Finding the share of Nb replaced by Ta that gives Nb3AsP2 (Cm) a chosen density

Runs in MACE 0.3.16 with MACE-MPA-0 are used to find the share of Nb replaced by Ta at which the density of Nb3AsP2 (Cm) comes to 8.614 g/cm³, to within 0.200 g/cm³. The available settings are 0, 33.3, 50, 83.3 and 100 %, and no others.

The first run, at 100 %, gives 11.654 g/cm³.

50 % comes next and gives 9.378 g/cm³. The opening run, made at the end of the range, came out too high, which left only one direction to search.

Drawing a straight line through the last two results puts the target near 33 %. At 33.3 %, the nearest available, the value is 8.620 g/cm³.

That is within the tolerance, so the search ends here.

Each run is listed below in the order it was done.

| share replaced (%) | density (g/cm³) |
|---|---|
| 100 | 11.654 |
| 50 | 9.378 |
| 33.3 | 8.620 |